At what thickness of a film with (11-20) faces does the mean nearest-neighbour distance of HfAl (WC type) reach 2.868 Å, to within 0.001 Å? This is answered with a series of PBE calculations in the unnamed plane-wave code. Only the settings 6.1, 7.7, 9.2 and 10.7 Å are available for runs in this workflow.

We start at 9.2 Å, which gives 2.852 Å. Too low. A single run cannot indicate the direction of change, so we try 10.7 Å next, which gives 2.868 Å. The result is close enough to 2.868 Å, and the search stops here after two runs.